### Finding the pressure that gives Cs2AgBiBr6 (Fm-3m) a chosen volume per atom

This section follows a search for the pressure at which the volume per atom of Cs2AgBiBr6 (Fm-3m) equals 34.27 Å³ within 0.20 Å³, using PBEsol in the unnamed code. We cannot choose the setting freely, because runs are possible only at 0, 0.3, 0.7 and 7.5 GPa.

The search begins at 7.5 GPa, where the value is 29.38 Å³.

As pressure lowers the volume per atom, and the present value is too low, the search moves towards 0.7 GPa. With this setting we obtain 34.15 Å³. Since this lies within the tolerance, no further runs are needed. In total the search took two runs.